We want the lattice parameter a of ZnS (zinc blende) to be 5.2698 Å, give or take 0.0060 Å. The setting we change is the pressure. Each run is a PBEsol calculation in VASP 6.6.1. Only a fixed set of settings can be run: 0, 1.5, 3, 4.5 and 6 GPa.

The first try is at 0 GPa, and it gives 5.3588 Å.

The last value was too high. Since pressure usually shortens the lattice parameters, the right move is toward 3 GPa. The result there is 5.2968 Å.

Draw a straight line through the last two results. It hits the target near 4.3 GPa. We run at 4.5 GPa, the closest setting we have, and get 5.2691 Å.

Good, that is within the tolerance. No more runs are needed.